A target band gap among crystals of space group P6_3/mmc

Which of 8 crystals of space group P6_3/mmc has a band gap of 2.8 eV, within 0.1 eV? Candidates are calculated one at a time, using GLLB-SC in GPAW 26.7.0. Structure relaxation used a different method: rVV10. The table below gives the known mean atomic mass of each candidate.

| candidate | mean atomic mass (u) |
|---|---|
| MoS2 | 53.36 |
| MoSe2 | 84.63 |
| GaN | 41.87 |
| WSe2 | 113.93 |
| MoTe2 | 117.05 |
| WS2 | 82.65 |
| BN | 12.41 |
| WTe2 | 146.35 |

For crystals of space group P6_3/mmc, mean atomic mass and band gap tend to move in opposite directions. Earlier results show a higher mean atomic mass mostly paired with a smaller band gap. This steers the choice.

MoTe2 is calculated first. It gives 1.2 eV. Too low. WS2, with a lower mean atomic mass of 82.65 u, comes next. It yields 1.5 eV. That is too low. The next candidate has a lower mean atomic mass: GaN, at 41.87 u. It gives 2.8 eV. This is the crystal sought. The search ends after three runs.